Which strain along [0001] under uniaxial stress gives the wanted minimum direct gap for GaN (wurtzite)

For GaN (wurtzite), I need the strain along [0001] under uniaxial stress that brings the minimum direct gap to 3.021 eV, within 0.010 eV. The runs use G0W0@PBE in VASP. Structural relaxation was done separately, with PBEsol. My choice is limited to -2, -1, 0, +1 and +2 %.

Starting point 0 %. Result: 3.130 eV. Too high. One run does not show which way to go, so I try +2 %. It gives 2.905 eV.

A straight line through the last two runs reaches the target at about +1.0 %. The nearest setting available is +1 %, which gives 3.024 eV. This result is within the tolerance, so no further runs are needed.